The task: among 11 films that contain lithium, find one whose minimum direct gap is 2.63 eV, within 0.10 eV. We run PBEsol in VASP for one crystal at a time. First, the mean nearest-neighbour distance of every candidate. Earlier calculations give these values:

```
candidate         crystal structure                    film  mean nearest-neighbour distance (Å)
Li2GeO3(110)                 Cmc2_1                   4.8 Å                                1.772
LiSbS2(001)                    C2/c                   8.2 Å                                2.523
CaLi2SiO4(100)                I-42m                   7.6 Å                                1.789
LiZn2CuP2(110)                    –  8 Å, Cu at the surface                                2.378
Li2Ga2S3O(11-20)                  –   8 Å, O at the surface                                2.002
LiScTe4(001)                 P2_1/c                  13.9 Å                                2.802
Li2S(110)              antifluorite                  10.1 Å                                2.403
LiInCl2(001)                      –  9 Å, Li at the surface                                2.416
LiBr(10-10)                wurtzite                  10.7 Å                                2.455
Li4TaAlO6(010)                 Amm2                  10.3 Å                                1.857
LiGaO2(11-20)                  R-3m                   8.7 Å                                1.948
```

To choose, we use what earlier results show for films that contain lithium. Those with a larger mean nearest-neighbour distance mostly have a smaller minimum direct gap.

First up is LiScTe4(001), with a minimum direct gap of 0.54 eV. We are below the target. So we look for a smaller mean nearest-neighbour distance. LiZn2CuP2(110), at 2.378 Å, gives 0.60 eV. This is too low, so we go to a crystal with a smaller mean nearest-neighbour distance. That is Li4TaAlO6(010), with 1.857 Å. Its result is 3.47 eV. Draw a straight line through the last two results. It reaches the target near a mean nearest-neighbour distance of 2.009 Å. The closest remaining candidate is Li2Ga2S3O(11-20) (2.002 Å), and it gives 2.22 eV. From the last two results, a straight line points to a mean nearest-neighbour distance of roughly 1.954 Å. We take LiGaO2(11-20), with 1.948 Å, as the closest. It gives 2.66 eV. LiGaO2(11-20) gives 2.66 eV. That meets the target of 2.63 eV. It took five runs.